This section describes a search among 11 crystals of space group Cm that contain phosphorus for a longitudinal speed of sound of 4.396 km/s, within a tolerance of 0.100 km/s. Each candidate was calculated in turn with PET-OMAD-S as implemented in UPET. For all candidates, the mean atomic mass is already known. The values are given in the following table.

```
candidate    mean atomic mass (u)
B4P3N                       18.77
Ca2AsP5                     38.74
AlIn3SbAsP2                 78.76
AlGa4As2P3                  54.86
Al4Sb2AsP                   57.17
In5Bi2AsP2                 112.89
AlGa4As3P2                  59.26
AlGaIn4AsP5                 65.48
Ga4InAs2P3                  63.65
Al6SbAs3P2                  47.53
Al5AsP4                     33.37
```

Among crystals of space group Cm that contain phosphorus, a higher mean atomic mass mostly goes with a lower longitudinal speed of sound, according to earlier results. This guides which candidate to try next. A first calculation for Al4Sb2AsP gives 5.261 km/s. This is above the target, so we turned to AlGaIn4AsP5, whose mean atomic mass of 65.48 u is higher. Its result is 4.961 km/s. A linear estimate from the last two results places the target near a mean atomic mass of 81.13 u. The closest remaining candidate is AlIn3SbAsP2, at 78.76 u, which gives 4.349 km/s. The search is complete: this is the crystal being looked for.